Search for NiSi (Pmmn): at what biaxial strain in the (100) plane is the minimum optical phonon frequency equal to 175.03 cm⁻¹, within 1.00 cm⁻¹? Each run is a PBEsol calculation in the unnamed plane-wave code. Runs are available only at -2.4, -1.2, 0, +1.2 and +2.4 %.

The first run is at 0 %. It gives 181.07 cm⁻¹. The value is above the target. With one run the direction is not known, so the second run is at −2.4 %. Result: 191.26 cm⁻¹.

The last two runs, joined by a straight line, point to about +1.4 %. The closest available setting is +1.2 %, which gives 174.73 cm⁻¹. That is close enough to 175.03 cm⁻¹. Search done after three runs.

For reference, the table repeats all runs in the order they were carried out.

| strain (%) | min. optical phonon at Γ (cm⁻¹) |
|---|---|
| 0 | 181.07 |
| −2.4 | 191.26 |
| 1.2 | 174.73 |